Which of the crystals of four elements has the wanted mean nearest-neighbour distance

Target: a mean nearest-neighbour distance of 1.94 Å, within 0.03 Å. The candidates are 12 crystals of four elements. We run r2SCAN calculations in the unnamed plane-wave code, one crystal after another. The mean atomic mass is already known for every candidate. It is listed below.

| candidate | mean atomic mass (u) |
|---|---|
| Al2Ga2InSb5 (R3m) | 92 |
| Cd3SnTe2S2 (P4/mmm) | 97 |
| NaBi4IO6 (P6/mmm) | 90 |
| GaCdSbSe (R3m) | 96 |
| Y2ScInN4 (R3m) | 49 |
| Ba2LaTaO6 (Fm-3m) | 69 |
| Ga3InAsN3 (Amm2) | 55 |
| Hf2ZnIN3 (P4/mmm) | 84 |
| SrSc2TiO6 (R32) | 32 |
| AlInCu2O4 (C2/m) | 42 |
| Zn6TeSe3S2 (P2) | 68 |
| SrZr2PbO6 (P4/mmm) | 57 |

The choice is guided by earlier results for crystals of four elements. They show that a higher mean atomic mass mostly comes with a larger mean nearest-neighbour distance.

The first candidate is Ga3InAsN3. Its mean nearest-neighbour distance comes out as 2.03 Å. Since the value is too high, we look for a lower mean atomic mass. Y2ScInN4 has 49 u. It gives 2.35 Å. With Y2ScInN4, the value moved away from the target. This shows that the mean atomic mass is only a rough guide. Since the value is too high, we look for a lower mean atomic mass. SrSc2TiO6 has 32 u. It gives 1.96 Å. This crystal meets the target of 1.94 Å within the tolerance. We stop here, after three runs.